# A screen of crystals of space group P6/mmm that contain germanium for a chosen maximum atomic spin moment

Target: a maximum atomic spin moment of 2.345 μB, within 0.030 μB, from a pool of 9 crystals of space group P6/mmm that contain germanium. Each run covers one candidate, using PBEsol in VASP.

For each candidate, the volume per atom from earlier calculations is as follows.

| candidate | volume per atom (Å³) |
|---|---|
| Mn3Ge2Sn | 15.409 |
| Fe3Ge2Pb | 14.978 |
| HfMn6Ge6 | 13.509 |
| Mn3Ge2Pb | 15.782 |
| Mn3CdGe2 | 15.787 |
| NbFe6Ge6 | 12.783 |
| Mn3ZnGe2 | 14.429 |
| FeGe | 13.786 |
| MgMn6Ge6 | 13.618 |

Earlier results for crystals of space group P6/mmm that contain germanium show that those with a larger volume per atom mostly have a larger maximum atomic spin moment. This guides the choice of candidates.

First up is Fe3Ge2Pb: 1.244 μB. Since the result falls short, the next pick has a larger volume per atom: Mn3Ge2Pb at 15.782 Å³, yielding 2.019 μB. The value lies below the target. Next is Mn3CdGe2, whose volume per atom of 15.787 Å³ is larger, and it gives 2.341 μB. This crystal is the one sought, so the search ends after three runs.